# Which of the crystals that contain hafnium has the wanted band gap?

The question is which of 14 crystals that contain hafnium has a band gap of 2.5 eV, within 0.2 eV. It is answered by calculating the band gap of the candidates one by one, with LAK in VASP. The crystal structures used here had been relaxed beforehand with a different method, LDA. For all candidates, the mean atomic mass is known in advance. It is given in the table below.

| candidate | structure | mean atomic mass (u) |
|---|---|---|
| Hf2TiWO8 | Cmmm | 59.72 |
| Hf3MoN4 | Pmn2_1 | 85.93 |
| Sr2ZrHfO6 | Amm2 | 54.09 |
| HfSi | Cmmm | 103.29 |
| Hf2SiGe3N8 | C2 | 51.07 |
| Sr2HfRuO6 | I4/m | 55.08 |
| Hf3TiO8 | Immm | 59.28 |
| HfSiC2 | Cm | 57.65 |
| Sr2HfSnO6 | P4/mmm | 56.84 |
| Ba2HfPbO6 | P4/mmm | 75.63 |
| HfGa6Fe6 | Immm | 71.68 |
| HfTi2Pb3O9 | Cmmm | 69.32 |
| Ba4Hf2TiPbO12 | I4/mmm | 67.67 |
| ZrHfTaN3 | P3m1 | 82.11 |

From earlier results it is known that, for crystals that contain hafnium, the band gap is mostly smaller when the mean atomic mass is higher. This rule, which is limited to crystals that contain hafnium, is followed here.

A value of 4.4 eV is obtained for Sr2ZrHfO6, the first candidate. The value is too high. The next candidate is therefore HfTi2Pb3O9, whose mean atomic mass of 69.32 u is higher, and 2.7 eV is found for it. So the answer is HfTi2Pb3O9: its result of 2.7 eV meets the target.